Finding the biaxial strain in the (11-20) plane that gives NbInC2 (P6_3mc) the wanted band gap

The task is to find out at which biaxial strain in the (11-20) plane the band gap of NbInC2 (P6_3mc) equals 0.438 eV, within 0.005 eV, using calculations with PBEsol in GPAW. We can only run the calculations at the following settings: -1.2, 0, +1.2 and +2.4 %. Values in between are not available.

The calculation at 0 % comes first and gives 0.387 eV. Too low. To see which way the value moves, we need a second run, this time at +1.2 %. It gives 0.427 eV.

That was the right direction, but we are still short of the target. Going on to +2.4 % gives 0.440 eV. Good, that lies within the tolerance of the target value. The search ends here.

Here are all the runs from this walkthrough, shown in the order we ran them.

| strain (%) | band gap (eV) |
|---|---|
| 0 | 0.387 |
| 1.2 | 0.427 |
| 2.4 | 0.440 |